**Ag (fcc): finding the right pressure for a target Fermi velocity**

Here's the question. At what pressure does the Fermi velocity of Ag (fcc) reach 14.329 ×10⁵ m/s, within 0.020 ×10⁵ m/s? We answer it with WC calculations in FLEUR. The geometries here were relaxed with PBEsol first. These calculations used them as they were. Runs are possible at 0, 3, 6 and 9 GPa. That's the full list.

At 0 GPa, the result is 14.121 ×10⁵ m/s. That's our starting point. Too low at the extreme setting. So we can drop that end and look only the other way. 3 GPa is next. The result is 14.231 ×10⁵ m/s.

Draw a straight line through the last two runs. It hits the target at about 5.7 GPa. The nearest setting we can use is 6 GPa. There we get 14.332 ×10⁵ m/s. That is inside the tolerance. We end the search after three runs.